Looking through crystals of space group Pm for a suitable minimum direct gap

There are 9 crystals of space group Pm to choose from, and the one wanted has a minimum direct gap of 0.36 eV, to within 0.03 eV. Its minimum direct gap is found by calculations with PBE+D3(BJ) in VASP, done for one candidate after another.

From previous calculations, the mean nearest-neighbour distance is known for all of the candidates. These values are collected in the table.

| candidate | mean nearest-neighbour distance (Å) |
|---|---|
| WMo3Se4S4 | 2.44 |
| Cd3HgSe4 | 2.65 |
| Ir2Br3Cl3 | 2.42 |
| AlGa2BAs4 | 2.27 |
| Al8Se5S3 | 2.37 |
| Mo4Te6SeS | 2.62 |
| ScNbP2I2 | 2.58 |
| ZrHfSe3S3 | 2.44 |
| GaInS2 | 2.38 |

Among crystals of space group Pm, the minimum direct gap has mostly been found to decrease as the mean nearest-neighbour distance becomes larger in earlier results, so this helped decide which candidate to try next.

The first calculation is for Ir2Br3Cl3 and gives 1.17 eV. The value is too high. The next choice is therefore Cd3HgSe4, which has a larger mean nearest-neighbour distance of 2.65 Å, and its result is 0.17 eV. A straight line through the two latest results points to a mean nearest-neighbour distance near 2.61 Å. The remaining candidate closest to this is Mo4Te6SeS (2.62 Å). The calculation yields 0.70 eV. Since no untried candidate has a mean nearest-neighbour distance between 2.62 Å and 2.65 Å, which is where the results and the search rule place the wanted crystal, the search ends without a result. Cd3HgSe4 came closest, with 0.17 eV.